## Screening crystals that contain tin by maximum zone-centre phonon frequency without LO shift

Using UPET with PET-OMat-S, we calculate the maximum zone-centre phonon frequency without LO shift of 11 crystals that contain tin, one at a time, looking for a value of 707.6 cm⁻¹ within 20.0 cm⁻¹.

The mean atomic mass needs no calculation, as it is known for all candidates. It is shown in the table below.

```
candidate      structure  mean atomic mass (u)
Si4GeSn             P3m1                    51
Ir3RuSn4              R3                   144
TaSnS8              P422                    56
CdFe3Sn              R3m                    80
BaSc2SnO6            R32                    44
Nb3Ni3Si2GeSn         Pm                    70
GeSn5C4             Imm2                    71
NiCu4AgSn2           R3m                    82
Ag2SnPbSe4           I-4                   107
YScSn             I4/mmm                    84
Si4Ge3Sn2C3           Cm                    50
```

Earlier results for crystals that contain tin show that those with a higher mean atomic mass mostly have a lower maximum zone-centre phonon frequency without LO shift, and we use this to guide the choice.

For GeSn5C4, the first candidate, the calculated maximum zone-centre phonon frequency without LO shift is 586.5 cm⁻¹. This is too low, so the next candidate should have a lower mean atomic mass: Si4GeSn, with 51 u. It gives 471.8 cm⁻¹. This result for Si4GeSn goes against the rule of thumb, moving away from the target. The mean atomic mass is evidently not the only factor, so the search goes on. To bring the value up, we pick a crystal with a lower mean atomic mass: BaSc2SnO6, at 44 u. This gives 710.3 cm⁻¹. The target of 707.6 cm⁻¹ is met within the tolerance, so this is the crystal we wanted.